## Locating the pressure at which Cs2PdC2 (P-3m1) attains a target lattice parameter a

This search seeks the pressure for which Cs2PdC2 (P-3m1) has a lattice parameter a of 5.56 Å, with a tolerance of 0.01 Å. Each run is a PET-OMat-S calculation performed in UPET. Within this study, a crystal can be evaluated at 0, 0.5, 1 and 2 GPa only.

The initial setting is 0 GPa. This gives 5.75 Å. So far the value is too high. It is known that pressure usually shortens the lattice parameters. The search therefore moves to 0.5 GPa, and the result is 5.70 Å.

According to a linear estimate based on the last two runs, the target should be met at about 1.90 GPa. At 2 GPa, the nearest setting that can be used, the result is 5.56 Å. This agrees with the target of 5.56 Å within the tolerance, and the search ends after three runs.

For reference, all runs discussed so far are collected below, in chronological order.

| pressure (GPa) | a (Å) |
|---|---|
| 0 | 5.75 |
| 0.5 | 5.70 |
| 2 | 5.56 |